Selecting a crystal with a target electronic permittivity from crystals that contain bismuth

Among 14 crystals that contain bismuth, the search is for a crystal with an electronic permittivity of 3.472, within 0.100, and the candidates are taken one by one and calculated with PBEsol using VASP.

Previous calculations supply the minimum direct gap of all candidates considered here, which are listed in the following table.

```
candidate         minimum direct gap (eV)
Ca2BiSbO6 (C2/m)                     2.74
BBiO4 (I-4)                          1.31
ScAlBi2O6 (R-3)                      2.62
YV2BiO8 (I-4m2)                      3.01
Na2NbBiO6 (R3)                       1.58
Ba2TaBiO6 (Pmm2)                     2.27
Sr2TaBiO6 (Pmm2)                     2.13
CaBiAsO6 (P312)                      1.85
Ba2TaBiO6 (C2/m)                     2.44
NaBiF6 (R-3)                         3.08
Cs3Bi2Cl9 (P321)                     3.00
CsBiS2 (R-3m)                        1.58
NbPb2BiO6 (Amm2)                     1.74
Sr2BiSbO6 (C2/m)                     2.70
```

The choice of candidates is guided by earlier results for crystals that contain bismuth, in which the electronic permittivity is mostly lower where the minimum direct gap is larger. The search opens with CsBiS2, for which the electronic permittivity comes to 7.960. With the value too high, the next choice is NaBiF6, which has a larger minimum direct gap of 3.08 eV and gives 2.122. A straight line through the last two results puts the target at a minimum direct gap of about 2.73 eV. Among the remaining candidates, Ca2BiSbO6 comes nearest, with 2.74 eV, and it gives 5.044. A linear estimate from the two latest results gives a minimum direct gap of about 2.92 eV for the target, and Cs3Bi2Cl9, which at 3.00 eV comes nearest among the remaining crystals, gives 3.481. This crystal is therefore the one that was sought, and the search ends here.